**Finding a crystal with a given bulk modulus among crystals that contain magnesium**

The question was which of 12 crystals that contain magnesium reaches a bulk modulus of 61.8 GPa within 3.0 GPa, and we answered it by calculating one candidate at a time with MACE-MPA-0 in MACE 0.3.16. From earlier calculations, the candidates have the following values of formation energy.

```
candidate      structure  formation energy (eV/atom)
Li2LuMg          Heusler                        0.07
MgZn3Cd3O7            Cm                       -1.54
MgSc2O4              R3m                       -3.34
Mg2ZnCd3O6          C2/m                       -1.72
MgZn4CdO6             P3                       -1.69
MgGeSe3              R-3                       -0.47
MgMn5Ir2            Amm2                       -0.05
Mg2ZnCdSe4          R-3m                       -0.82
MgZn2CdO4             Cm                       -1.74
MgHgS2               R3m                       -0.77
MgCdO2                Pm                       -1.91
Mg2Ge       antifluorite                       -0.27
```

Among crystals that contain magnesium, a higher formation energy has mostly gone with a lower bulk modulus in earlier results, and this guides which candidate to try. A first calculation for MgZn4CdO6 yields a bulk modulus of 115.1 GPa. The result exceeds the target, so the next choice was Mg2Ge, with its higher formation energy of -0.27 eV/atom. It gives 51.4 GPa. The last two results, taken on a straight line, call for a formation energy near -0.50 eV/atom, and the best match remaining, MgGeSe3 with -0.47 eV/atom, gives 51.0 GPa. The result for MgGeSe3 moved away from the target, against the rule of thumb, so the formation energy is clearly not all that counts. We continued the search nonetheless. Since the result is too low, we chose MgHgS2, whose formation energy is lower at -0.77 eV/atom, and obtained 52.9 GPa. Too low, so a lower formation energy was needed next. Mg2ZnCdSe4, with a formation energy of -0.82 eV/atom, yields 63.5 GPa. The target, 61.8 GPa, is thus matched within the tolerance, and the search ends with this crystal after five runs.